One candidate at a time, the effective hole mass of 9 crystals that contain nitrogen is calculated with LAK in VASP until one comes to 0.55 mₑ within 0.03 mₑ.

Below is the minimum direct gap of each candidate, taken from earlier calculations.

| candidate | structure | minimum direct gap (eV) |
|---|---|---|
| LaTiNO2 | Pmma | 1.29 |
| Sc2GaN3 | P-3m1 | 2.57 |
| GaIn2BN4 | Pm | 1.16 |
| ScInN2 | P-4m2 | 2.40 |
| Ga3AlN4 | Cm | 3.11 |
| ZnGa2SnN4 | Pm | 0.82 |
| ZnSiN2 | P3m1 | 1.38 |
| ScAl2B3N6 | P31m | 4.28 |
| InP2N3 | Cm | 1.16 |

Among crystals that contain nitrogen, a larger minimum direct gap has mostly gone with a larger effective hole mass in earlier results. The choice follows this.

Candidate one is ScAl2B3N6: 1.62 mₑ. Above target. Next is LaTiNO2, whose minimum direct gap is smaller, at 1.29 eV. It returns 0.54 mₑ. The result is close enough to the target, and the search among crystals stops here.